Setting the mean nearest-neighbour distance of NaScO2 (R-3m) through adjustment of the biaxial strain in the (0001) plane

The question addressed here is which biaxial strain in the (0001) plane gives NaScO2 (R-3m) a mean nearest-neighbour distance of 2.2654 Å, to within 0.0040 Å. Runs are carried out with PBE in Quantum ESPRESSO 7.5. Only the settings 0, +1.5, +3 and +4.5 % are available for these runs.

Starting at 0 % yields 2.2233 Å.

The value so far is too low. Since stretching a crystal usually moves its atoms apart, the next setting lies on the side this indicates, and +1.5 % gives 2.2402 Å.

The last step went the right way but not far enough, so the next run is at +3 %, further on. It gives 2.2574 Å.

The change was in the right direction but too small. A run further along, at +4.5 %, gives 2.2749 Å.

The search ends without a match. Settings +3 % and +4.5 % are neighbours, and their results bracket the target of 2.2654 Å, yet both fall outside the tolerance. Of the two, +3 % comes closest, with 2.2574 Å, and linear interpolation puts the target at roughly +3.7 %.

The table below gives each of the runs described above, in the order in which they were completed.

\begin{tabular}{lr}
\hline
strain (\%) & mean nearest-neighbour distance (Å) \\
\hline
0 & 2.2233 \\
1.5 & 2.2402 \\
3 & 2.2574 \\
4.5 & 2.2749 \\
\hline
\end{tabular}